Among 10 nitrogen-doped crystals that contain oxygen, one is sought whose substitution energy is 4.51 eV, within 0.09 eV. Each candidate is calculated in turn, using SevenNet-0 in SevenNet 0.13.0. Earlier calculations give the change in volume per atom for every candidate. They are listed below.

| candidate | crystal structure | defect | change in volume (%) |
|---|---|---|---|
| GaAgO2 | R-3m | N-doped, cell of 28 atoms | 0.3 |
| ScInSiGeO7 | P1 | N-doped, cell of 33 atoms | 0.8 |
| SnSiO4 | Cmmm | N-doped, cell of 24 atoms | 1.1 |
| SrRu2O6 | P-31m | N-doped, cell of 27 atoms | -0.6 |
| BaSrTa2O6 | P4/mmm | N-doped, cell of 40 atoms | 0.1 |
| Cd2SnO4 | Imma | N-doped, cell of 28 atoms | 0.5 |
| ZrHfSi2O8 | I-4 | N-doped, cell of 24 atoms | 0.6 |
| MgZn2CdO4 | P3m1 | N-doped, cell of 32 atoms | 0.0 |
| ZrP2O7 | Pa-3 | N-doped, cell of 40 atoms | 0.3 |
| Ag2O | Pn-3m | N-doped, cell of 24 atoms | -0.6 |

The choice is guided by earlier results. For nitrogen-doped crystals that contain oxygen, those with a larger change in volume per atom mostly show a higher substitution energy.

N-doped GaAgO2 is the first candidate. Its substitution energy is 4.03 eV.

The value is too low. So the search moves to a larger change in volume per atom. The next candidate is N-doped Cd2SnO4 (0.5 %), which gives 4.43 eV.

This crystal fits. Two runs were made in all.